Goal: find which of 12 crystals of space group P4/mmm that contain germanium has a Young's modulus of 49.20 GPa, within 8.00 GPa. We calculate the Young's modulus one candidate at a time with SevenNet-l3i5 in SevenNet 0.13.0. The mean nearest-neighbour distances of the candidates come from earlier calculations and are listed below.

| candidate | mean nearest-neighbour distance (Å) |
|---|---|
| FeGe2 | 2.482 |
| NaYGe2O6 | 2.026 |
| Ni5GeAs | 2.403 |
| Ca6GeSnO2 | 2.594 |
| Ba2HfGeO6 | 2.167 |
| NiRuGe2 | 2.574 |
| ZrTiGe2O6 | 2.090 |
| Mn6GeSn | 2.620 |
| Ca2AgGe | 3.186 |
| CoNi3Ge8 | 2.443 |
| La2MgGeO6 | 2.057 |
| Ba2GePbO6 | 2.176 |

The choice follows a trend from earlier results: in crystals of space group P4/mmm that contain germanium, the mean nearest-neighbour distance and Young's modulus mostly move in opposite directions, so a larger mean nearest-neighbour distance points to a lower Young's modulus. We start with La2MgGeO6 and get 230.01 GPa. We need a lower value and turn to Mn6GeSn, with a larger mean nearest-neighbour distance of 2.620 Å. It returns 149.23 GPa. That is too high, so we move to a crystal with a larger mean nearest-neighbour distance: Ca2AgGe, at 3.186 Å. It gives 45.95 GPa. This is the crystal we want, and the search ends.